This report covers a search for the pressure that gives AlB2N3 (Fmm2) a band gap of 2.712 eV within 0.020 eV, based on rVV10 calculations in Quantum ESPRESSO 7.5. The search is confined to 0, 1, 2 and 3 GPa, since runs are possible at these settings only.

The initial calculation is made at 0 GPa and returns 2.955 eV. Setting 2 GPa was chosen next. The first run, at the end of the available range, had given a value above the target, which leaves only settings on one side. The run with 2 GPa gives 2.717 eV. This is within tolerance of the target, and the search ends.